**Adjustment of biaxial strain in the (100) plane to a target density in Si3GeO8 (C2/m)**

This section determines, by calculation with PBEsol in the unnamed plane-wave code, the biaxial strain in the (100) plane that gives Si3GeO8 (C2/m) a density of 4.746 g/cm³ to within 0.007 g/cm³. At settings other than -1, 0, +1 and +2 %, no runs could be done.

A first run is made at 0 %. It gives 4.792 g/cm³.

It is known that stretching a crystal usually lowers its density. With the current value too high, the search therefore moves to +1 %, where the result is 4.742 g/cm³.

With this value the tolerance is met, and the search is complete.

Interpolating between the calculated points, exactly 4.746 g/cm³ would be reached at about +0.92 %.